## Matching a required formation energy among crystals of space group P-6m2 that contain chlorine

Which of 11 crystals of space group P-6m2 that contain chlorine has a formation energy of −0.3159 eV/atom, within 0.0600 eV/atom? The formation energy is calculated with PBE in GPAW 26.7.0 for one candidate at a time.

From earlier calculations, the volumes per atom of the candidates are as follows.

| candidate | volume per atom (Å³) |
|---|---|
| KSr2AsCl2 | 32.60 |
| Ti2NCl | 12.53 |
| Cd2BiCl | 33.26 |
| ScV2N2Cl | 12.52 |
| K3BrCl2 | 33.87 |
| KSnAsCl2 | 33.17 |
| CsBa2PCl2 | 38.14 |
| Be2InN2Cl | 11.37 |
| Cs3ICl2 | 49.02 |
| KGeAsCl2 | 30.16 |
| CsSr2AsCl2 | 35.29 |

For crystals of space group P-6m2 that contain chlorine, previous results indicate that the formation energy is mostly lower where the volume per atom is larger. The search uses this to select candidates.

1. The search starts with Ti2NCl, which gives −1.0208 eV/atom.
2. The result is too low. The next candidate therefore has a smaller volume per atom: Be2InN2Cl, at 11.37 Å³, which gives −0.2862 eV/atom.

This crystal is therefore the one sought, and the search ends.